Among 13 crystals that contain magnesium, we look for one whose formation energy comes to −2.681 eV/atom within 0.100 eV/atom, calculating the formation energy with MACE-MPA-0+D3(BJ) in MACE for one candidate after another. As a starting point, the following table lists the mean nearest-neighbour distance for each candidate, as known from earlier calculations.

```
candidate            mean nearest-neighbour distance (Å)
Mg4HfTiS8 (P222_1)                                  2.42
MgSiO3 (R-3)                                        1.82
MgSc2SnO6 (P-6m2)                                   2.01
MgZnPI (P3m1)                                       2.43
Mg2GeSnO6 (R3)                                      1.96
MgScHfIn5O12 (C2)                                   2.04
Mg3Zn2CdTe6 (P3m1)                                  2.73
Mg2SO4 (P2/c)                                       1.65
Lu2MgS4 (spinel)                                    2.51
Mg2ZnCdSe2S2 (C2/m)                                 2.61
Lu2MgS4 (I-42d)                                     2.58
Mg3P2 (Pn-3m)                                       2.56
MgHf2O5 (Cmcm)                                      2.02
```

In earlier results for crystals that contain magnesium, the mean nearest-neighbour distance and the formation energy have mostly risen together, so that a larger mean nearest-neighbour distance points to a higher formation energy. This serves as a guide for the search.

1. The search starts with Mg3Zn2CdTe6, and the result is −0.575 eV/atom.
2. To bring the result down, a crystal with a smaller mean nearest-neighbour distance is chosen, namely Mg2GeSnO6 at 1.96 Å, and it yields −2.320 eV/atom.
3. On a linear estimate from the last two results, the target corresponds to a mean nearest-neighbour distance of roughly 1.80 Å. The closest remaining candidate is MgSiO3, at 1.82 Å, which yields −2.977 eV/atom.

With the value of −2.977 eV/atom for MgSiO3 as the nearest result, the search has reached its end. What has been computed so far, read together with the rule that shaped the search, requires a mean nearest-neighbour distance between 1.82 Å and 1.96 Å. Among the candidates still untried, none has a mean nearest-neighbour distance in that range.